**Locating a target value of electron affinity among films that contain sulfur**

We sought, among 10 films that contain sulfur, a crystal with an electron affinity of 4.8 eV, within 0.1 eV. The electron affinity was calculated for one candidate at a time with PBE+D3(BJ) in CP2K 2026.2. Structural relaxation had been carried out with PBEsol before the present calculations.

For reference, the values of band gap obtained in earlier calculations are summarised below for all candidates.

```
candidate        crystal structure    film  band gap (eV)
LiGaS2(100)                 Pna2_1  16.4 Å           2.43
CdZnS2(11-20)                  R3m   3.9 Å           2.44
In2S3(0001)                   R-3c   8.8 Å           1.83
AgGaS2(110)                  I-42d   8.0 Å           1.81
Hg2SeS(11-20)                 P3m1   8.5 Å           0.92
AlGaS3(010)                     Cm   7.2 Å           1.39
CuSbS2(100)                   Pnma  15.0 Å           0.24
Zn3TeSeS(11-20)               P3m1   8.1 Å           2.00
ZnS(11-20)                wurtzite   7.6 Å           2.80
CuAsS(010)                    Pnma   5.6 Å           0.90
```

For films that contain sulfur, earlier calculations indicate that the electron affinity is mostly smaller where the band gap is larger. This relation informed the order in which candidates were examined.

1. The calculation for Zn3TeSeS(11-20), the first candidate, gives 3.4 eV.
2. Being below the target, this result points to a smaller band gap. CuSbS2(100), with 0.24 eV, was therefore calculated next and gives 4.8 eV.

This crystal is therefore the one sought, and the search ends here.